The minimum direct gap of AlAs (zinc blende) should come to 2.606 eV, within 0.008 eV. Runs with r2SCAN in VASP search for the strain along [110] under uniaxial stress that gives it. We can run at -3.6, -2.4, -1.2 and 0 % only.

The search starts at 0 %, which gives 2.637 eV.

Because the first run already sits at the end of the available range and its result is too high, the search continues on the one remaining side with −2.4 %, which yields 2.558 eV.

Drawing a straight line through the last two results puts the target near −0.9 %. The closest available setting is −1.2 %, which gives 2.609 eV.

The result is within tolerance, which ends the search after three runs.